### The band gap of crystals of space group P-1 and the search for a target value

I wanted to find out which of 11 crystals of space group P-1 had a band gap of 1.706 eV, within 0.100 eV. The candidates were calculated one at a time with PBEsol in GPAW 26.7.0.

Before the search, the mean nearest-neighbour distance of each candidate was collected from earlier calculations:

| candidate | mean nearest-neighbour distance (Å) |
|---|---|
| SrCaMg2O8 | 1.7218 |
| Rb4SiO4 | 2.1351 |
| Fe2SbAsS2 | 2.2631 |
| V2O5 | 1.6683 |
| KMoS2 | 2.5422 |
| AlCu | 2.4509 |
| Pb8Te6SeS | 3.0908 |
| Li9Al4 | 2.6952 |
| Mg2ZnCoF8 | 1.9979 |
| SiGe2SnO8 | 1.8502 |
| ZrHfPb4 | 3.0611 |

Earlier results for crystals of space group P-1 showed that those with a larger mean nearest-neighbour distance mostly had a smaller band gap, and this was used to guide the choice of candidates.

The search began with SrCaMg2O8. Its band gap came out as 3.031 eV. This was too high, so a crystal with a larger mean nearest-neighbour distance was chosen next: AlCu, whose mean nearest-neighbour distance was 2.4509 Å. It gave 0.000 eV. The last two results, joined by a straight line, pointed to a mean nearest-neighbour distance of about 2.0405 Å. The next candidate was therefore Mg2ZnCoF8, with 1.9979 Å, and it gave 0.479 eV. Since the result was below the target, I moved to a smaller mean nearest-neighbour distance and took SiGe2SnO8 (1.8502 Å). This gave 1.776 eV. Since this was close enough to 1.706 eV, this crystal was the one looked for and the search ended after four runs.